In2SeS (P-3m1): setting the density by biaxial strain in the (0001) plane

At which biaxial strain in the (0001) plane does the density of In2SeS (P-3m1) reach 5.357 g/cm³, within 0.007 g/cm³? Calculations with PBEsol+D3(BJ) in SIESTA answer this. At settings other than -0.5, 0, +0.5 and +1 %, no runs can be done.

With 0 % as the starting point, the value is 5.372 g/cm³. So far the result is too high. Because stretching a crystal usually lowers its density, the search turns to +0.5 %. The run there gives 5.337 g/cm³. Closest to the target of 5.357 g/cm³ is 0 %, at 5.372 g/cm³, but it still lies outside the tolerance, as does the other neighbouring setting. The two settings, 0 % and +0.5 %, bracket the target. A straight line between their results meets it at about +0.21 %.